Finding the biaxial strain in the (001) plane that gives GaInAsP (Pmm2) the wanted volume per atom

The question here is what biaxial strain in the (001) plane brings the volume per atom of GaInAsP (Pmm2) to 24.599 Å³, to within 0.030 Å³. Calculations with MACE-MPA-0+D3(BJ) in MACE 0.3.16 answer it. For this check, the available settings are -1.5, -0.75, 0, +0.75 and +1.5 %, so the answer has to come from one of those.

The first calculation, at -1.5 %, gives 24.055 Å³.

Stretching a crystal usually gives it more volume. Given that the value is too low, -0.75 % is the sensible next setting, and it gives 24.197 Å³.

A straight line through the last two runs reaches the target at about +1.37 %. The nearest available setting is +1.5 %, which gives 24.607 Å³.

That meets the target of 24.599 Å³ within the tolerance. The search is finished.

Below is the full list of runs, in the order I made them.

```json
[
  {"strain (%)": -1.5, "volume per atom (Å³)": 24.055},
  {"strain (%)": -0.75, "volume per atom (Å³)": 24.197},
  {"strain (%)": 1.5, "volume per atom (Å³)": 24.607}
]
```